We seek a crystal with a band gap of 1.99 eV, within 0.10 eV, among 12 crystals that contain zinc. Each candidate is calculated in turn with WC, using Elk. All calculations start from structures that had been relaxed with r2SCAN.

The mean atomic mass is already known for every candidate. The table below lists it.

| candidate | structure | mean atomic mass (u) |
|---|---|---|
| BaSrZnWO6 | F-43m | 57 |
| ZnCu | CsCl type | 64 |
| Sr2ZnWO6 | Fm-3m | 52 |
| ZnCd3S4 | P-43m | 66 |
| ZrZn2 | cubic Laves | 74 |
| Zn3CdS4 | P-43m | 55 |
| ZnS | zinc blende | 49 |
| LiZnSb | P6_3mc | 65 |
| HfZn3Ga3 | R-3m | 83 |
| CdZnS2 | P-4m2 | 60 |
| ZnCd3Te2Se2 | Amm2 | 102 |
| ZnSiN2 | R-3m | 30 |

In crystals that contain zinc, the band gap and the mean atomic mass have mostly varied in opposite directions in earlier results. The search relies on this tendency when choosing candidates.

The first candidate is LiZnSb. Its band gap comes out as 0.38 eV.

The result is below the target. Moving to a lower mean atomic mass leads to ZnSiN2, whose mean atomic mass is 30 u. The calculation gives 2.24 eV.

This result is too high. A crystal with a higher mean atomic mass is taken next. This is ZnS, with a mean atomic mass of 49 u, and it gives 1.97 eV.

This crystal is therefore the one sought, and the search ends.